This section describes a search for the biaxial strain in the (0001) plane at which the calculated volume per atom of Al3Ir (P6_3/mmc) equals 14.1 Å³ within 0.1 Å³. All runs used r2SCAN+SOC as implemented in the unnamed plane-wave code. Runs are available at -4.5, -3, -1.5 and 0 % and at no other settings.

Starting at 0 %, we obtain 15.3 Å³. The current value is too high. As stretching a crystal usually gives it more volume, the appropriate next setting is -1.5 %, and this yields 14.9 Å³.

A linear estimate based on the last two points places the target near -4.5 %. We therefore ran at -4.5 %, the closest setting available, and obtained 14.1 Å³. With the target of 14.1 Å³ now matched within the tolerance, the search ends after three runs.